The task was to find a crystal with an elastic constant C12 of 96 GPa, within 4 GPa, among 12 crystals that contain indium. Calculations used MACE-MPA-0+D3(BJ) in MACE, one crystal after another. We started from earlier results. The table gives the volume per atom for each candidate.

```
candidate          volume per atom (Å³)
Sc2GaInS6 (P-3m1)                  22.0
InO (I4/mmm)                       18.6
AlInCdO4 (R3m)                     12.4
ZnIn4CdO8 (F-43m)                  13.6
GaInS2 (P3m1)                      24.2
GaIn2BiO6 (R3)                     12.8
Y2ScInN4 (R3m)                     13.2
GaIn5N6 (P3m1)                     15.1
Y2Sc4InN7 (I4mm)                   12.5
Ga7InSe8 (P3m1)                    25.3
Al3InO6 (R-3)                      10.5
Sc2AlInO6 (R3)                     11.1
```

For crystals that contain indium, earlier data linked volume per atom and elastic constant C12. A larger volume per atom mostly came with a lower elastic constant C12. That guided which candidate we tried.

The first candidate was GaInS2. Its elastic constant C12 came out as 27 GPa.

This was too low. We picked GaIn5N6, with a smaller volume per atom of 15.1 Å³. The result was 93 GPa.

The target was met by GaIn5N6, at 93 GPa. That took two runs in all.